The question is at which pressure the mean nearest-neighbour distance of WN (WC type) comes to 2.177 Å to within 0.001 Å. It is answered by calculations with PBE in VASP. Calculations can be carried out at the following settings only: 0, 4, 8 and 16 GPa.

First setting: 0 GPa. Result: 2.205 Å.

The current result is too high. It is known that pressure usually brings the atoms closer together, so the search moves to 8 GPa, where the value is 2.190 Å.

A straight line through the last two runs reaches the target at about 14.9 GPa. The nearest available setting is 16 GPa, which gives 2.177 Å.

The value is within the tolerance, which ends the search after three runs.

Each of the runs described is set out in the table that follows, in the order performed.

| pressure (GPa) | mean nearest-neighbour distance (Å) |
|---|---|
| 0 | 2.205 |
| 8 | 2.190 |
| 16 | 2.177 |